Finding a target lattice parameter a within crystals of space group R3

Which of 12 crystals of space group R3 has a lattice parameter a of 5.023 Å, within 0.040 Å? Candidates are calculated one by one with r2SCAN+rVV10 in the unnamed plane-wave code.

The mean atomic mass is already known for every candidate:

```
candidate   mean atomic mass (u)
ScAl2BiO6                  40.39
SnSb2O6                    50.91
MgZn3Cd2O6                 45.10
Cr2SiGeSe6                 67.85
Ni3RuSi4                   48.69
AlGaBi2O6                  61.07
NaTaNbCuO6                 45.64
AlIn3O6                    46.74
PdIClO8                    36.07
Co3PdSi4                   49.44
Li2NbBiO6                  41.18
Li2BiSbO6                  44.06
```

Among crystals of space group R3, those with a higher mean atomic mass mostly have a larger lattice parameter a, according to earlier results. The choice follows that.

1. A first run on ScAl2BiO6 returns a lattice parameter a of 5.215 Å.
2. The last result is above the target, so the search moves to a lower mean atomic mass. PdIClO8, with 36.07 u, gives 5.030 Å.

The search ends here, after two runs. This crystal is the one sought.